# Finding the biaxial strain in its plane at which SnSb2Te2S2 (single layer) reaches a target mean nearest-neighbour distance

For SnSb2Te2S2 (single layer), which biaxial strain in its plane brings the mean nearest-neighbour distance to 2.9145 Å? We accept a result within 0.0010 Å. Calculations are done with revPBE, using GPAW 26.7.0. Runs are possible only at -1, -0.5, 0, +0.5 and +1 %.

The search begins at 0 %, where the value is 2.9050 Å. The value so far is too low. Since stretching a crystal usually moves its atoms apart, the next setting is +0.5 %. It gives 2.9098 Å. A straight line through the last two runs reaches the target at about +0.99 %. The nearest available setting is +1 %. It gives 2.9148 Å. This is within the tolerance. The search ends after three runs.